I search 12 crystals that contain caesium for a maximum zone-centre phonon frequency without LO shift of 279.7 cm⁻¹, within 20.0 cm⁻¹. Each candidate gets its own PBE calculation in Quantum ESPRESSO 7.5.

We already have the mean nearest-neighbour distance for every candidate from earlier calculations. They are:

```
candidate	structure	mean nearest-neighbour distance (Å)
Cs2Te	antifluorite	3.8959
CsSbF6	R-3	2.0899
CsNaSe	P4/nmm	3.2455
Cs2AgBiCl6	Fm-3m	2.9607
Cs2AgSbCl6	Fm-3m	2.9160
Cs2AgAsCl6	Fm-3m	2.7982
Cs2GeF6	Fm-3m	2.1595
Cs2LiYCl6	Fm-3m	2.8689
Cs2HF	R-3m	3.1028
Cs2NaInCl6	Fm-3m	2.8302
Cs2BrF	P4/mmm	3.4546
CsMgCl3	P6_3/mmc	2.7636
```

For crystals that contain caesium, earlier results show the maximum zone-centre phonon frequency without LO shift mostly falling as the mean nearest-neighbour distance rises. I use this to pick the next candidate.

1. The first candidate is Cs2AgBiCl6, with a maximum zone-centre phonon frequency without LO shift of 255.2 cm⁻¹.
2. Since the result lies below the target, I pick Cs2LiYCl6, whose mean nearest-neighbour distance is smaller at 2.8689 Å. It gives 266.8 cm⁻¹.

This meets the target 279.7 cm⁻¹ within the tolerance, and the search ends with this crystal.